**Finding the biaxial strain in the (100) plane that gives Ba3ZrTi2O9 (P4/mmm) a target volume per atom**

For Ba3ZrTi2O9 (P4/mmm), I want the biaxial strain in the (100) plane that puts the volume per atom at 12.70 Å³, within 0.05 Å³. The runs use PBEsol in the unnamed plane-wave code. Only the settings -3, -1.5, 0, +1.5 and +3 % can be calculated here.

I start at 0 %, which gives 13.25 Å³. Because stretching a crystal usually gives it more volume and the current value is too high, the next setting to try is −1.5 %. It gives 12.98 Å³.

A linear estimate gives about −3.1 %. The nearest setting to that is −3 %, where the result is 12.72 Å³. This result is within the tolerance, which ends the search after three runs.